### Which biaxial strain in the (0001) plane brings the density of Al6PN5 (P3m1) to its target value

At what biaxial strain in the (0001) plane does the density of Al6PN5 (P3m1) come to 3.06 g/cm³, within 0.01 g/cm³? To answer this, we ran calculations with PBEsol in VASP at a sequence of settings. The set of settings we were able to run comprises -2, -1, 0, +1 and +2 % and nothing else.

The search opened with a run at -1 %, which gave 3.14 g/cm³.

The value obtained so far was too high, and since stretching a crystal usually lowers its density, the search moved to +1 %, which gave 3.06 g/cm³.

The target of 3.06 g/cm³ is therefore met at +1 %, where the value is 3.06 g/cm³, and two runs were needed to get there.